**Matching a prescribed maximum zone-centre phonon frequency without LO shift within a set of crystals of space group Pm-3m**

One at a time, 15 crystals of space group Pm-3m are calculated with PBE in the unnamed code until one gives a maximum zone-centre phonon frequency without LO shift of 313.3 cm⁻¹ within 20.0 cm⁻¹. Earlier calculations give the volume per atom of each candidate, as listed below.

| candidate | volume per atom (Å³) |
|---|---|
| Lu3InS4 | 20.89 |
| LaLu3S4 | 21.18 |
| Ti3InN4 | 10.52 |
| La4Se3S | 27.73 |
| Zr4Se3S | 19.96 |
| Sc4Se3S | 19.85 |
| Hf3InN4 | 12.24 |
| GaCd3C | 20.27 |
| LaB6 | 10.25 |
| Ag4Br3Cl | 24.25 |
| LiNi3C | 10.59 |
| Li3InB | 16.25 |
| Sc3PbB | 20.55 |
| Sc3HfN4 | 11.48 |
| Zr3InN4 | 12.53 |

For crystals of space group Pm-3m, earlier results show that a larger volume per atom mostly goes with a lower maximum zone-centre phonon frequency without LO shift. This trend guides the choice of the next candidate.

We begin with Zr4Se3S, obtaining 224.0 cm⁻¹. Since the value is too low, Li3InB is tried next, having a smaller volume per atom of 16.25 Å³. It yields 605.0 cm⁻¹. Linear estimation from the latest pair suggests a volume per atom near 19.09 Å³, so Sc4Se3S (19.85 Å³) is next, yielding 247.2 cm⁻¹. Combining the completed calculations with the search criterion places the volume per atom of the sought crystal between 16.25 Å³ and 19.85 Å³. None of the untested candidates lies within this window. Among the crystals computed so far, Sc4Se3S came closest, with 247.2 cm⁻¹.